Task: find the biaxial strain in the (010) plane that brings the mean nearest-neighbour distance of VReMo2S8 (Imm2) to 2.3639 Å. The result may deviate by 0.0020 Å. We compute with rev-vdW-DF2 in VASP 6.6.1. The search is limited to the settings -2.4, -1.2, 0, +1.2 and +2.4 %.

The first run is at 0 %. It gives 2.3803 Å. The value so far is too high. We know that stretching a crystal usually moves its atoms apart. The next setting is therefore −2.4 %. It gives 2.3641 Å. This matches the target of 2.3639 Å within the tolerance. The search ends after two runs.